## Dependence of the film height of Pt3SeS5 (single layer) on the biaxial strain in its plane

The question here is which biaxial strain in its plane gives Pt3SeS5 (single layer) a film height of 2.53 Å, within 0.01 Å. It is answered by a series of PBE calculations in VASP 6.6.1. Calculations are available only at the settings 0, +0.75, +1.5 and +2.25 %.

At 0 %, the first calculation yields 2.59 Å. First run: extreme setting, value too high. Only the settings on one side remain, so +1.5 % comes next. Result: 2.53 Å. This is close enough to the target of 2.53 Å, and the search stops.